We want to know at which shear strain between [1-100] and [11-20] the band gap of Ca2NCl (R-3m) reaches 2.238 eV, within 0.007 eV. We answer this with PBEsol calculations in VASP 6.6.1. Runs are available at 0, +1.5, +3 and +4.5 % and at no other settings.

The first run, at +3 %, gives 2.147 eV. The result is too low, but a single run says nothing about which way to go. A second run at 0 % gives 2.240 eV. The run at 0 % gives 2.240 eV, which meets the target of 2.238 eV. The search took two runs. Interpolation between the runs puts the setting for 2.238 eV itself at about +0.06 %.